## Selection by effective hole mass from crystals that contain selenium

The task in this entry is to find, among 10 crystals that contain selenium, one whose effective hole mass is 0.352 mₑ within 0.020 mₑ. Each candidate is calculated separately with N12 in VASP 6.6.1.

The following table collects the band gaps of the candidates, taken from earlier calculations.

\begin{tabular}{lrr}
\hline
candidate & structure & band gap (eV) \\
\hline
MgZn5Se6 & Pmm2 & 1.6 \\
MgCu2GeSe4 & I-42m & 0.3 \\
AlCd2AuSe4 & I-42m & 0.3 \\
CaMgInAgSe4 & I-4 & 1.4 \\
AlCd2AgSe4 & I-42m & 0.9 \\
Ca2InAgSe4 & I-42m & 1.4 \\
Mg2InAgSe4 & I-42m & 1.3 \\
LiGa2AgSe4 & I-4 & 1.4 \\
LiGaSe2 & I-42d & 2.2 \\
LiAlCd2Se4 & I-42m & 1.7 \\
\hline
\end{tabular}

For crystals that contain selenium, earlier results show that a larger effective hole mass mostly comes with a larger band gap. This guides my choice among the candidates.

LiGaSe2 comes first and gives 0.469 mₑ.

The value exceeds the target. Next comes LiAlCd2Se4, with a smaller band gap of 1.7 eV, and it gives 0.393 mₑ.

Since the result lies above the target, I choose a candidate with a smaller band gap. It is CaMgInAgSe4 (1.4 eV), and the result is 0.660 mₑ.

The result for CaMgInAgSe4 moved away from the target, against the rule of thumb, so band gap is not all that counts. I continue the search. To bring the value down I take AlCd2AgSe4, whose band gap of 0.9 eV is smaller. It yields 0.350 mₑ.

With this result the crystal matches the target, and I stop.